Which of these 11 point defects in crystals that contain oxygen reaches a change in volume per atom of −0.937 %, to within 0.200 %? To find out, we run PBEsol calculations in Quantum ESPRESSO 7.5, one crystal after another. For reference, the candidates and their distances to the site's neighbours from earlier calculations are:

```
candidate  crystal structure                      defect  mean distance to neighbours (Å)
MgZnO2                  P3m1                    12.5% Ga                           1.8979
LiTaO3                   R3c  Rh-doped, cell of 40 atoms                           2.2548
Li4ZrTiO6                 C2                      25% Mg                           2.0941
ZrHf3O8                I-42m  Si-doped, cell of 24 atoms                           1.6871
ScTaO4                 I-4m2  Cl-doped, cell of 30 atoms                           2.4977
KBe2BO3F2                R32   S-doped, cell of 36 atoms                           2.0765
K3GaO3                  C2/m  Sr-doped, cell of 28 atoms                           2.6128
ZrCrO3                  Pnma                     4.17% N                           2.0694
LiNbO2              P6_3/mmc  Na-doped, cell of 32 atoms                           2.2044
SrLaAlO4                I4mm  Br-doped, cell of 35 atoms                           2.5408
Ca3SiO5                  R3m  Cl-doped, cell of 27 atoms                           2.5750
```

Among point defects in crystals that contain oxygen, a larger distance to the site's neighbours has mostly gone with a larger change in volume per atom in earlier results, and the search uses this to choose candidates. We start with S-doped KBe2BO3F2, which gives 5.282 %. We need to come down, so we try Si-doped ZrHf3O8, whose distance to the site's neighbours of 1.6871 Å is smaller. The calculation gives −0.894 %. This crystal meets the target within the tolerance. The search took two runs in total.